Finding the biaxial strain in the (001) plane that gives CuSe (P4/nmm) a chosen volume per atom

We want the volume per atom of CuSe (P4/nmm) to come to 18.27 Å³, give or take 0.03 Å³, by changing the biaxial strain in the (001) plane. Each run is a calculation with PBE+D3 in GPAW. Only the following settings are available for runs: 0, +0.8, +1.6 and +2.4 %.

The first run, at +1.6 %, gives 18.49 Å³.
Our current result is too high. We know that stretching a crystal usually gives it more volume, and this tells us to move to +0.8 %. There the value is 18.35 Å³.
Drawing a straight line through the last two results, we expect the target near +0.34 %. We run at 0 %, the closest setting available, and obtain 18.21 Å³.
We are left with two neighbouring settings, 0 % and +0.8 %, whose results bracket the target of 18.27 Å³ without either falling within the tolerance. The closer result belongs to 0 %: 18.21 Å³. A straight line through both results meets the target at about +0.34 %.

The runs discussed so far are summarised below, in the sequence in which they were performed.

| strain (%) | volume per atom (Å³) |
|---|---|
| 1.6 | 18.49 |
| 0.8 | 18.35 |
| 0 | 18.21 |